**Which of the crystals of space group Pmm2 has the wanted Fermi velocity?**

I have 8 crystals of space group Pmm2 to choose from and want one with a Fermi velocity of 4.78 ×10⁵ m/s, within 0.10 ×10⁵ m/s. The Fermi velocity is calculated with rev-vdW-DF2 in CP2K 2026.2, candidate by candidate. Earlier calculations give the volume per atom of each candidate, listed in the table below.

```
candidate	volume per atom (Å³)
NiRu3	13.0
TiNbN2	10.4
ZrWS2	16.0
GaInSbN	21.9
SnGeSiC	18.8
Ag3As	18.1
TaWN2	10.5
HfSiC2	12.4
```

Earlier results for crystals of space group Pmm2 show that those with a larger volume per atom mostly have a higher Fermi velocity. I use this to guide my choice.

I begin the search with Ag3As and obtain a Fermi velocity of 7.16 ×10⁵ m/s. That is too high, so I turn to a crystal with a smaller volume per atom: NiRu3, whose volume per atom is 13.0 Å³. It gives 3.50 ×10⁵ m/s. From the last two results, a straight line suggests a volume per atom near 14.8 Å³. I take ZrWS2, the nearest of those left at 16.0 Å³, and obtain 4.72 ×10⁵ m/s. This candidate is the one I wanted, found after three runs.